### Strain along [1-100] under uniaxial stress as a means to set the transverse strain of GdScTe2 (R-3m)

For GdScTe2 (R-3m), the transverse strain is to reach -0.450 %, within 0.060 %. The strain along [1-100] under uniaxial stress needed for this is found with PBEsol calculations in VASP. Values can be obtained at -1.6, -0.8, +0.8 and +1.6 %, but not in between.

The search starts at +1.6 %. This gives -0.632 %. The next run uses -0.8 % and gives 0.308 %. This choice follows from the last result, which was too low, and from the fact that a crystal that is stretched in one direction usually shrinks across it. A straight line through the last two points crosses the target at about +1.14 %. The run at +0.8 %, the nearest setting, gives -0.325 %. Between +0.8 % and +1.6 % there is no further setting. The target of -0.450 % falls between their results, but neither lies within the tolerance. So the search stops here. The closer one is +0.8 %, giving -0.325 %. A linear estimate places the target at about +1.13 %.

All runs described above are collected in the following table. They appear in the order of calculation.

```json
[
  {"strain (%)": 1.6, "transverse strain (%)": -0.632},
  {"strain (%)": -0.8, "transverse strain (%)": 0.308},
  {"strain (%)": 0.8, "transverse strain (%)": -0.325}
]
```